For Cu4SbAs (P4mm), we looked for the biaxial strain in the (001) plane at which the volume per atom was 15.60 Å³, give or take 0.02 Å³. We ran PBE in Quantum ESPRESSO at one setting after another. We could only run calculations at 0, +0.75, +1.5 and +2.25 %, so we limited the search to these settings.

Our first run was at +2.25 %. It gave 15.96 Å³. We were too high at this stage. Since stretching a crystal usually gives it more volume, we moved to +1.5 %, on the side that should correct this. That run gave 15.83 Å³. From the last two points, a straight line gave about +0.17 % for the target. The nearest available setting was 0 %. It gave 15.59 Å³. This met the target of 15.60 Å³ within the tolerance, so we stopped.